# Searching crystals of space group P4/mmm for a target mean nearest-neighbour distance

The task is to find which of 11 crystals of space group P4/mmm has a mean nearest-neighbour distance of 2.47 Å, within 0.01 Å. The mean nearest-neighbour distance is calculated for one candidate at a time, with PET-OMat-S in UPET. For all candidates, the mean atomic mass is known in advance. The values follow.

```
candidate	mean atomic mass (u)
NaLaBiI	124.44
Mg2VMnO6	25.05
NiSi	43.39
Fe5Pd3Rh2	80.43
Ti2AuPt	121.95
Fe5Cu4Pt	72.85
TaAlCu2	83.76
Mn5Mo3	70.32
NbMo2	94.94
Ti2InW	98.60
Al3Ni2Ru	49.90
```

The candidates are crystals of space group P4/mmm. For such crystals of space group P4/mmm, earlier results link a higher mean atomic mass with a larger mean nearest-neighbour distance in most cases. The choice relies on this link. The first candidate is Fe5Cu4Pt. Its mean nearest-neighbour distance comes out at 2.57 Å. Too high. The next pick is Mn5Mo3, whose mean atomic mass is lower, at 70.32 u. The result is 2.55 Å. This lies above the target. The search moves to a lower mean atomic mass. The candidate is Al3Ni2Ru (49.90 u), and it gives 2.53 Å. That is too high. The next candidate has a lower mean atomic mass. It is NiSi, with a mean atomic mass of 43.39 u. It gives 2.47 Å. That is the crystal looked for. No further candidates are needed.